Screening crystals that contain cadmium for a specified minimum direct gap

A crystal with a minimum direct gap of 1.6 eV, within 0.1 eV, was sought among 8 crystals that contain cadmium. The minimum direct gap was calculated for one candidate after another with HSE06@PBE in GPAW. The crystal structures had been relaxed with PBEsol before these calculations were made.

The mean atomic mass is already known for every candidate and is listed below:

```
candidate      structure  mean atomic mass (u)
ZnCd2Se3            P3m1                    88
Cd4SiSnO8           C2/m                    52
Cd4Te3Se           P-4m2                   114
Cd10TeSe8S            Cm                    96
CdPb2Te3              C2                   152
CdGeP2             I-42d                    62
Ca3CdO4             Cmmm                    37
Mg3Zn2CdSe3S3       P31m                    54
```

For crystals that contain cadmium, a higher mean atomic mass has been found in earlier results to go mostly with a smaller minimum direct gap. The choice was guided by this. The first calculation was done for Cd10TeSe8S and gave a minimum direct gap of 1.1 eV. To bring the result up, ZnCd2Se3 was taken next, as its mean atomic mass of 88 u is lower. It gave 1.5 eV. The target of 1.6 eV is met within the tolerance, so this crystal is the one that was sought.